YSc2N3 (Cmcm): the share of Sc replaced by In is sought at which the lattice parameter b equals 6.568 Å within 0.003 Å. Runs use PET-MAD-S 1.6 in UPET. The available settings are limited to 0, 25, 50, 75 and 100 %.

The first run, at 75 %, gives 6.625 Å. The result exceeds the target, but one point does not fix the direction. Second run at 100 %: 6.640 Å. Moving the other way, to 50 %, gives 6.608 Å.

The value moved toward the target without reaching it, so the next run goes further, to 25 %. It gives 6.592 Å. Not far enough yet. Continuing in the same direction to 0 %: 6.570 Å. The result lies within tolerance. Total: five runs.